Films that contain cadmium with a desired ionisation energy

The target is an ionisation energy of 5.48 eV within 0.03 eV. Candidates are 10 films that contain cadmium, calculated successively with PBEsol in the unnamed code. From earlier calculations, the candidates have the following band gaps:

```
candidate           crystal structure    film  band gap (eV)
Zn2CdHg2Te5(010)                 Imm2   8.9 Å            0.9
CdCN2(11-20)                     R-3m   8.8 Å            2.2
ZnCdSe2(11-20)                    R3m   6.2 Å            1.7
Zn4CdS5(11-20)                    R3m   7.7 Å            2.2
MgCdO2(10-10)                    R-3m   3.6 Å            0.5
Cd2SiSnP4(100)                    I-4  14.4 Å            0.9
ZnCd3HgTe5(010)                    Cm   4.5 Å            1.9
MgZn2Cd2Te5(11-20)                R3m   4.5 Å            2.3
Ca3CdO4(110)                   P4/mmm   9.5 Å            1.9
Zn4CdTe4Se(100)                  Imm2   4.3 Å            2.3
```

Earlier results for films that contain cadmium show that a larger band gap mostly goes with a higher ionisation energy, which guides the choice.

The calculation begins with CdCN2(11-20) and yields 5.00 eV. The value is too low. MgZn2Cd2Te5(11-20), with a larger band gap (2.3 eV), gives 5.49 eV. This is the crystal sought, found after two runs.